# Search among crystals of space group I-4 that contain oxygen for a target Young's modulus

Among 14 crystals of space group I-4 that contain oxygen, one with a Young's modulus of 79 GPa is sought. The tolerance is 3 GPa. Calculations use PET-OMAD-S in UPET and cover one candidate per run.

Input data: the volume per atom of each candidate, from earlier calculations.

```
candidate	volume per atom (Å³)
BeSO4	11.9
Zr2SiGeO8	10.1
BaSrWMoO8	15.4
BaWMoPbO8	15.6
Ba2WMoO8	16.5
SrW2PbO8	14.6
AlPO4	15.8
BAsO4	11.6
CaMo2PbO8	13.8
BaMo2PbO8	15.6
SnSiO4	17.8
Ca2WSeO8	12.5
CdSO4	17.8
SrMo2PbO8	14.5
```

The choice of candidates relies on earlier results for crystals of space group I-4 that contain oxygen. There, the Young's modulus mostly falls as the volume per atom rises. Those with a larger volume per atom mostly have a lower Young's modulus.

Run 1: BaWMoPbO8. Result: 58 GPa. Since the value is too low, SrW2PbO8 follows. Its volume per atom of 14.6 Å³ is smaller. The calculation gives 70 GPa. The last two results define a straight line. It reaches the target near a volume per atom of 13.8 Å³. CaMo2PbO8 is the nearest candidate left, at 13.8 Å³. It gives 80 GPa. The condition is fulfilled by this crystal. No further candidates are examined.